The question is which of 12 crystals of space group Pm-3m that contain sulfur has a mean nearest-neighbour distance of 2.813 Å, within 0.020 Å. The mean nearest-neighbour distance is calculated with PBEsol in the unnamed plane-wave code, one candidate at a time. Each candidate's mean atomic mass, known beforehand, is given below.

| candidate | mean atomic mass (u) |
|---|---|
| Li8S3O | 14.0 |
| Cd4S3O | 70.2 |
| In4SeS3 | 79.3 |
| Cd4SO3 | 66.2 |
| ZnIn3Se3S | 84.9 |
| CaSn3S4 | 65.6 |
| Sn3PbSeS3 | 92.3 |
| Sn3PbS4 | 86.4 |
| Lu3ZrS4 | 93.0 |
| La4Se3S | 103.1 |
| La4SeS3 | 91.3 |
| SnPb3S4 | 108.6 |

Among crystals of space group Pm-3m that contain sulfur, a higher mean atomic mass has mostly come with a larger mean nearest-neighbour distance in earlier results, which guides the selection. First, Cd4SO3 is calculated, giving 2.446 Å. This result is too low, so a crystal with a higher mean atomic mass is taken next: La4Se3S, with a mean atomic mass of 103.1 u. It gives 2.985 Å. A straight line through the two latest results suggests a mean atomic mass near 91.3 u. The remaining crystal closest to it is La4SeS3 (91.3 u), with a result of 2.931 Å. Too high. Moving to a lower mean atomic mass, the next candidate is In4SeS3 (79.3 u), which gives 2.826 Å. This crystal matches the target, and the search ends here.